The question addressed here is what biaxial strain in the (010) plane gives GaH3NF3 (Aem2) a volume per atom of 9.16 Å³, within 0.02 Å³. It is answered by a sequence of WC calculations in SIESTA 5.4.2. Calculations are available only at the following settings: 0, +0.75, +1.5 and +2.25 %.

A first calculation at 0 % returns 8.95 Å³. So far the result is too low. It is known that stretching a crystal usually gives it more volume. The search therefore moves to +1.5 %, which yields 9.11 Å³. The straight line defined by the last two runs meets the target at approximately +1.97 %. The next run is therefore made at +2.25 %, the nearest available setting, giving 9.20 Å³. The target of 9.16 Å³ is not reached within the tolerance at any available setting. It falls between the values obtained at +1.5 % and +2.25 %, which are neighbours in the list of settings. The setting +2.25 % gives the nearest value, 9.20 Å³, and linear interpolation suggests about +1.92 % for the target.

Each of the preceding runs appears below, listed in the order of calculation.

| strain (%) | volume per atom (Å³) |
|---|---|
| 0 | 8.95 |
| 1.5 | 9.11 |
| 2.25 | 9.20 |